Among 14 crystals that contain aluminium, we look for one with a minimum direct gap of 6.125 eV within 0.300 eV, calculating candidates one at a time with GLLB-SC in GPAW. Structural relaxation was carried out beforehand with PBE.

The mean atomic mass of each candidate is already known:

| candidate | mean atomic mass (u) |
|---|---|
| Al4AsP3 (Amm2) | 34 |
| Al5GaN6 (Cm) | 24 |
| AlInP2 (P3m1) | 51 |
| CaLiAlF6 (P-31c) | 21 |
| AlSb (zinc blende) | 74 |
| AlAuAsI (R3m) | 106 |
| AlBAs2 (P-4m2) | 47 |
| AlN (wurtzite) | 20 |
| AlGaO3 (R3) | 29 |
| AlGa2As2P (Imm2) | 58 |
| AlGa2N3 (Imm2) | 35 |
| Al3Ga2InN6 (Cm) | 35 |
| AlB5N6 (R3) | 14 |
| AlBN2 (P-4m2) | 16 |

Among crystals that contain aluminium, a higher mean atomic mass has mostly gone with a smaller minimum direct gap in earlier results. The choice is guided by this.

First, AlGa2As2P is calculated, giving 1.914 eV. Being too low, the result calls for a lower mean atomic mass. Al5GaN6, with 24 u, gives 5.547 eV. A straight line through the last two points gives a mean atomic mass of about 19 u. We take AlN, whose mean atomic mass of 20 u is nearest among those left, and obtain 6.248 eV. This result is within tolerance of the target, so this is the crystal sought.